Screening point defects in crystals that contain selenium for a target defect formation energy

Goal: among 10 point defects in crystals that contain selenium, find one with a defect formation energy of 1.34 eV within 0.20 eV. The defect formation energy is computed with r2SCAN in VASP for one candidate after another. I collected the maximum shift of a host atom of the candidates from earlier calculations in the following table.

| candidate | crystal structure | defect | max. shift of a host atom (Å) |
|---|---|---|---|
| Cd4TeSeS2 | Amm2 | Cd-on-Te antisite, cell of 32 atoms | 0.759 |
| Al8Te4SeS3 | – | Se-on-Te antisite (site 1 of 2), sheet, cell of 32 atoms | 0.089 |
| NaGaSe2 | I4/mcm | Se vacancy, cell of 31 atoms | 0.310 |
| Mg2TeSe | Pmn2_1 | Mg vacancy (next to 1 Se and 3 Te), cell of 31 atoms | 0.766 |
| NiCuSe2 | P3m1 | Se-on-Cu antisite (site 1 of 3), cell of 36 atoms | 0.412 |
| ZnCd3Se4 | P-43m | Zn interstitial, cell of 33 atoms | 0.164 |
| LaCuSeO | P4/nmm | Cu-on-Se antisite, cell of 32 atoms | 0.114 |
| Cr4AlCuSe8 | F-43m | C interstitial, cell of 29 atoms | 0.757 |
| Cd4Hg2Se3S3 | P3m1 | Se-on-S antisite (next to 1 Cd and 3 Hg), cell of 36 atoms | 0.100 |
| ZnCd3Se2S2 | P3m1 | Se vacancy (next to 4 Cd), cell of 31 atoms | 0.583 |

For point defects in crystals that contain selenium, earlier results link a larger maximum shift of a host atom to a higher defect formation energy in most cases. That guided which candidate I took.

The first candidate is the Se vacancy in ZnCd3Se2S2, with a defect formation energy of 2.75 eV. That is too high, so the next candidate should have a smaller maximum shift of a host atom. I chose the Se-on-Cu antisite in NiCuSe2, whose maximum shift of a host atom is 0.412 Å. It gives 1.34 eV. This is the crystal I was looking for, so the search ends here.